### Search among crystals of four elements for a given effective hole mass

Which of 10 crystals of four elements has an effective hole mass of 0.37 mₑ, within 0.05 mₑ? Candidates are calculated one at a time with PBE in VASP. Structure relaxation was done separately, with PBEsol. Earlier calculations give the minimum direct gap of each candidate:

```
candidate	minimum direct gap (eV)
LiLu4AlS8 (F-43m)	1.274
Al2Ga2As3P (Cm)	1.072
MgZnAl4O8 (F-43m)	4.468
Si2GeSnO8 (Pm)	2.369
AlGaIn2S6 (P-6m2)	0.418
LiAgP2Se6 (C2)	0.889
Zn4TeSe2S (Pmm2)	1.155
TiSnPb2O6 (R3m)	2.734
ScGaInN3 (P3m1)	1.811
Mg2SiGeN4 (Pc)	3.690
```

The choice is guided by earlier results for crystals of four elements: a larger minimum direct gap there mostly comes with a larger effective hole mass.

ScGaInN3 comes first and gives 0.66 mₑ. To lower the result, Al2Ga2As3P is tried, with a smaller minimum direct gap of 1.072 eV. It gives 0.19 mₑ. From a straight line through the last two runs, the target lies near a minimum direct gap of 1.355 eV. LiLu4AlS8 (1.274 eV) is nearest among the rest and gives 0.59 mₑ. This is too high, so the next candidate has a smaller minimum direct gap: Zn4TeSe2S, with 1.155 eV. It gives 0.25 mₑ. The search ended without a match. Based on the results so far and the search rule, the wanted crystal should have a minimum direct gap between 1.155 eV and 1.274 eV, but no untried candidate falls in that range. The closest result was that of Zn4TeSe2S, at 0.25 mₑ.